The question is which pressure gives Si3GeSn2C4 (R3m) a volume per atom of 14.72 Å³, allowing 0.04 Å³. It is settled by optB88-vdW calculations in CP2K 2026.2. Calculations are available only at the following settings: 0, 1.5, 3, 4.5 and 6 GPa.

The search begins at 6 GPa, with a result of 14.33 Å³. So far the result is too low, and pressure lowers the volume per atom. The search therefore moves to 3 GPa, which gives 14.72 Å³. With that, the result lies within the tolerance, and the search stops after two runs.